The task: find among 11 crystals of the Cu3Au type one whose Fermi velocity is 3.9 ×10⁵ m/s, within 0.2 ×10⁵ m/s. I worked through the candidates one at a time with LDA in GPAW.

For each candidate, the mean nearest-neighbour distance is known from earlier calculations. Here are the values.

```json
[
  {"candidate": "Cu3Pt", "mean nearest-neighbour distance (Å)": 2.567},
  {"candidate": "TiRh3", "mean nearest-neighbour distance (Å)": 2.670},
  {"candidate": "CuAu3", "mean nearest-neighbour distance (Å)": 2.801},
  {"candidate": "CrRh3", "mean nearest-neighbour distance (Å)": 2.626},
  {"candidate": "MnPt3", "mean nearest-neighbour distance (Å)": 2.714},
  {"candidate": "Ni3Sn", "mean nearest-neighbour distance (Å)": 2.569},
  {"candidate": "ZnAg3", "mean nearest-neighbour distance (Å)": 2.791},
  {"candidate": "MnNi3", "mean nearest-neighbour distance (Å)": 2.444},
  {"candidate": "MnZn3", "mean nearest-neighbour distance (Å)": 2.583},
  {"candidate": "Ni3Au", "mean nearest-neighbour distance (Å)": 2.555},
  {"candidate": "MnPd3", "mean nearest-neighbour distance (Å)": 2.693}
]
```

In earlier results for crystals of the Cu3Au type, a larger mean nearest-neighbour distance is mostly paired with a higher Fermi velocity. I used that pattern to decide which candidate to try.

I began with MnNi3 and got 2.2 ×10⁵ m/s.

Since the value is too low, I chose Ni3Au, with a mean nearest-neighbour distance of 2.555 Å, which is larger. The result is 2.2 ×10⁵ m/s.

The value is too low, so the next candidate has a larger mean nearest-neighbour distance: CrRh3, at 2.626 Å, giving 4.9 ×10⁵ m/s.

Drawing a straight line through the last two results, I expect the target near a mean nearest-neighbour distance of 2.600 Å. The closest candidate left is MnZn3, at 2.583 Å, which gives 4.0 ×10⁵ m/s.

That value is what I was looking for, so the search ends with this crystal.